# Selecting from aluminium-doped crystals by substitution energy

The candidates are 14 aluminium-doped crystals. The goal is a substitution energy of -2.8 eV, within 0.2 eV. Each candidate is calculated separately with HSE06 in the unnamed code. For each candidate, the change in volume per atom is already known from earlier calculations. The table shows these values.

| candidate | crystal structure | defect | change in volume (%) |
|---|---|---|---|
| YB4 | P4/mbm | Al-doped, cell of 40 atoms | 4.2 |
| TiTa2Si2 | P4/mbm | Al-doped, cell of 30 atoms | 0.6 |
| Ga2Te5 | I4/m | Al-doped, cell of 56 atoms | 0.1 |
| Ti2GaN | P6_3/mmc | Al-doped, cell of 32 atoms | 0.1 |
| NiSi | P2_13 | Al-doped, cell of 32 atoms | 0.1 |
| In2Ni3Se2 | R-3m | Al-doped, cell of 28 atoms | 1.7 |
| Si4GeC2 | R3m | Al-doped, cell of 42 atoms | -0.1 |
| Mo3Sn | Pm-3n | Al-doped, cell of 32 atoms | -1.1 |
| MnNiHO3 | Cmc2_1 | Al-doped, cell of 24 atoms | -1.5 |
| Ti5Si3 | P6_3/mcm | Al-doped, cell of 48 atoms | 0.5 |
| CdCN2 | R-3m | Al-doped, cell of 32 atoms | -2.9 |
| ScZrAgSe4 | Imma | Al-doped, cell of 28 atoms | -1.3 |
| Nb2GaC | P6_3/mmc | Al-doped, cell of 32 atoms | 0.0 |
| GaCd2AgTe4 | I-42m | Al-doped, cell of 32 atoms | 0.0 |

The choice of candidates is guided by earlier results for aluminium-doped crystals. In these, the substitution energy is mostly higher when the change in volume per atom is larger.

The first calculation is for Al-doped GaCd2AgTe4. The substitution energy is -0.4 eV. The value is too high. Al-doped MnNiHO3 is calculated next, because its change in volume per atom of -1.5 % is smaller. The result is -2.8 eV. The target of -2.8 eV is met by this crystal. The search stops after two runs.